Out of 14 crystals of space group R3m we seek one whose maximum zone-centre phonon frequency without LO shift is 368.99 cm⁻¹ to within 20.00 cm⁻¹, computing the maximum zone-centre phonon frequency without LO shift for one candidate at a time with MACE-MPA-0 in MACE.

The table below summarises the volume per atom for each candidate, taken from earlier calculations.

| candidate | volume per atom (Å³) |
|---|---|
| ZrRuPb2O6 | 13.89 |
| Cu4SiP10 | 16.81 |
| Al5Sb2P3 | 23.90 |
| BeGeAsP | 18.90 |
| GaIn4P5 | 25.61 |
| LuTlSeS | 27.02 |
| Y2ScAlN4 | 12.38 |
| CaZnO2 | 15.21 |
| CoNiPt2Si2 | 14.00 |
| Mg2Zn2CdS5 | 22.58 |
| GeSnTeS | 27.43 |
| Al2SbAs | 26.35 |
| TaWSiC | 13.36 |
| NaBiSe2 | 35.32 |

Among crystals of space group R3m, a larger volume per atom has mostly gone together with a lower maximum zone-centre phonon frequency without LO shift in earlier results. The search uses this as a guide.

The first candidate is ZrRuPb2O6, with a maximum zone-centre phonon frequency without LO shift of 737.70 cm⁻¹. Since the value is too high, the next crystal should have a larger volume per atom. The choice is GeSnTeS, at 27.43 Å³, and it yields 199.39 cm⁻¹. The straight line through the two latest results reaches the target at a volume per atom near 23.16 Å³, so Mg2Zn2CdS5, at 22.58 Å³ the nearest remaining choice, is calculated next. It gives 373.93 cm⁻¹. This crystal is the one that was looked for, so the search ends here.